I search 11 films with (010) faces that contain molybdenum for a work function of 4.53 eV, allowing 0.04 eV. One candidate at a time, I compute the work function with PBEsol in the unnamed code. Earlier calculations give the mean nearest-neighbour distance of each candidate, as listed below.

| candidate | crystal structure | film | mean nearest-neighbour distance (Å) |
|---|---|---|---|
| Ta3WMo2(010) | Amm2 | 4.8 Å | 2.543 |
| HfMoAs2(010) | Imm2 | 5.3 Å | 2.540 |
| W3Mo2(010) | Fmmm | 6.7 Å | 2.664 |
| WMo(010) | Pmm2 | 15.6 Å | 2.677 |
| AgMo(010) | P2_1/m | 12.3 Å | 2.539 |
| WMo2(010) | C2/m | 4.4 Å | 2.550 |
| TiCoMo(010) | Ima2 | 8.8 Å | 2.434 |
| TaWMo3(010) | Cm | 6.7 Å | 2.666 |
| TaW3Mo(010) | Fmm2 | 9.0 Å | 2.692 |
| W4Mo(010) | Fmmm | 4.5 Å | 2.572 |
| Mn2CrMoAs4(010) | – | 12 Å, Mo at the surface | 2.367 |

I choose using a trend from earlier results for films with (010) faces that contain molybdenum: where the mean nearest-neighbour distance is larger, the work function is mostly larger as well.

I begin with Mn2CrMoAs4(010) and get a work function of 3.63 eV.

The result is below the target. Next I try W4Mo(010), whose mean nearest-neighbour distance is larger (2.572 Å), and obtain 4.66 eV.

A straight line through the last two results puts the target at a mean nearest-neighbour distance of about 2.546 Å. Of the crystals left, Ta3WMo2(010) comes nearest (2.543 Å), and it gives 3.96 eV.

Linear estimate: a mean nearest-neighbour distance of about 2.567 Å. Among the remaining crystals WMo2(010) is closest, with 2.550 Å, and I find 4.54 eV.

That matches the target of 4.53 eV within the tolerance, so I stop here.